### Searching crystals of the NiAs type for a chosen mean nearest-neighbour distance

We look for the crystal among 10 crystals of the NiAs type whose mean nearest-neighbour distance is 2.8590 Å, within 0.0200 Å, and calculate the mean nearest-neighbour distance of one candidate at a time with r2SCAN in GPAW. Each candidate's mean atomic mass is known in advance, as the following table shows.

| candidate | mean atomic mass (u) |
|---|---|
| MnBi | 131.96 |
| NbS | 62.48 |
| LiCl | 21.20 |
| PbO | 111.60 |
| PbSe | 143.09 |
| TaS | 106.50 |
| LiBr | 43.42 |
| VS | 41.50 |
| AlAs | 50.95 |
| PtTe | 161.34 |

The search draws on a trend among crystals of the NiAs type: in earlier results, those with a higher mean atomic mass mostly show a larger mean nearest-neighbour distance.

The search starts with NbS, whose mean nearest-neighbour distance comes out at 2.5721 Å.

Too low, so we pick a crystal with a higher mean atomic mass. The choice is MnBi, at 131.96 u, which gives 2.9130 Å.

From the last two results, a linear estimate places the target at a mean atomic mass of about 120.95 u. We choose PbO, whose mean atomic mass of 111.60 u is nearest, and obtain 2.5944 Å.

No untried candidate has a mean atomic mass between 111.60 u and 131.96 u, the range in which the results so far and the guiding rule place the wanted crystal. The search therefore ends here, after three runs. It comes closest to the target of 2.8590 Å with MnBi, at 2.9130 Å.